The task is to find the pressure at which the lattice parameter a of Ca3H2I4 (I4/mmm) reaches 8.661 Å, within 0.030 Å. This is determined by calculations with r2SCAN+rVV10 in VASP. Calculations are available only at the following settings: 0, 1.5, 3 and 6 GPa.

At 0 GPa, the calculated value is 8.971 Å.

The last value is too high. Because pressure usually shortens the lattice parameters, the search moves to 1.5 GPa. The result there is 8.731 Å.

Continuing in the same direction, a run at 3 GPa gives 8.558 Å.

Settings 1.5 GPa and 3 GPa are adjacent among those available, and the target of 8.661 Å lies between their results. Neither result is within the tolerance. The closest is that of 1.5 GPa, at 8.731 Å. Linear interpolation between the two results reaches 8.661 Å at about 2.1 GPa.